## Screening films with (11-20) faces that contain phosphorus for a target ionisation energy

To find a crystal among 8 films with (11-20) faces that contain phosphorus whose ionisation energy equals 3.725 eV within 0.070 eV, we calculated the ionisation energy candidate by candidate using PBEsol in VASP 6.6.1.

For each candidate, the mean nearest-neighbour distance obtained in earlier calculations is given in the table below.

```
candidate         crystal structure    film  mean nearest-neighbour distance (Å)
AlInSbP(11-20)                  R3m   4.2 Å                                2.455
AgBiPI(11-20)                   R3m   8.1 Å                                2.540
K4HgP2(11-20)                  R-3m  11.2 Å                                2.831
Al5AsP2N2(11-20)                R3m   3.6 Å                                2.084
Ga2InAs2P(11-20)               P3m1   8.1 Å                                2.419
YZnPO(11-20)                   R-3m   3.8 Å                                2.209
Al4AsP3(11-20)                  R3m   7.8 Å                                2.349
Ga5As2P3(11-20)                 R3m   5.9 Å                                2.368
```

Earlier results for films with (11-20) faces that contain phosphorus link a larger mean nearest-neighbour distance to a lower ionisation energy in most cases, and this tendency served as a guide in choosing among them.

The first candidate, Ga2InAs2P(11-20), gives an ionisation energy of 5.083 eV. As the value lies above the target, the search continued with K4HgP2(11-20), which has a larger mean nearest-neighbour distance of 2.831 Å and gives 2.720 eV. The value falls short of the target, and we therefore selected AgBiPI(11-20), whose mean nearest-neighbour distance of 2.540 Å is smaller. Its calculation gives 4.930 eV. Taken together with the rule that guided the search, the results so far place the desired crystal at a mean nearest-neighbour distance between 2.540 Å and 2.831 Å. None of the candidates that remain untried falls within this interval, so the search ends here without a match. The closest value obtained was that of K4HgP2(11-20), at 2.720 eV.